At which strain along [0001] under uniaxial stress does the density of Al3Ag2 (P-3m1) reach 5.64 g/cm³, within 0.01 g/cm³? This is answered with r2SCAN calculations in VASP. The available settings are limited to -4.5, -3, -1.5 and 0 %.

At 0 % the result is 5.60 g/cm³. The last result was too low. Given that stretching a crystal usually lowers its density, -3 % is chosen next. It yields 5.70 g/cm³. A straight line through the last two runs reaches the target at about -1.2 %. The nearest available setting, -1.5 %, gives 5.65 g/cm³. This meets the target of 5.64 g/cm³ within tolerance, so no further runs are needed.